The mean nearest-neighbour distance of KBrO3 (R3m) should reach 1.9199 Å, within 0.0005 Å. The pressure needed for this is found from r2SCAN calculations in GPAW. Calculations are available only at the following settings: 0, 1.5, 3 and 4.5 GPa.

The first run, at 0 GPa, gives 1.9257 Å.

The value so far is too high. Since pressure usually brings the atoms closer together, the next run uses 3 GPa, which gives 1.9197 Å.

With this value inside the tolerance, the search is complete after two runs.